The pressure that gives AlGaO3 (R32) a chosen volume per atom

At which pressure does the volume per atom of AlGaO3 (R32) reach 8.948 Å³? A deviation of 0.010 Å³ is allowed. The runs use PET-OMAD-S in UPET. The settings at which a calculation may be performed are restricted to 0, 2.5, 5 and 7.5 GPa.

The first result is 8.861 Å³. It comes from the run at 7.5 GPa. So far the result was too low. It is known that pressure lowers the volume per atom. That pointed to 2.5 GPa as the next setting. The run gave 9.043 Å³.

Draw a straight line through the last two results. It meets the target near 5.1 GPa. The closest setting is 5 GPa, which gives 8.950 Å³. The value is close enough to the target. No further runs are needed.